# Finding the biaxial strain in the (100) plane that gives GaInCu2O4 (Pnnm) the wanted density

For GaInCu2O4 (Pnnm), I'm looking for the biaxial strain in the (100) plane that gives a density of 6.154 g/cm³ ± 0.010 g/cm³, using PBE in VASP. The settings we could run are -1, 0, +1 and +2 %. Nothing in between was computed.

First run at 0 %: 6.082 g/cm³.

The value so far is too low. Since stretching a crystal usually lowers its density, the next run goes to -1 %, which gives 6.150 g/cm³. Close enough to the target of 6.154 g/cm³. Done after two runs.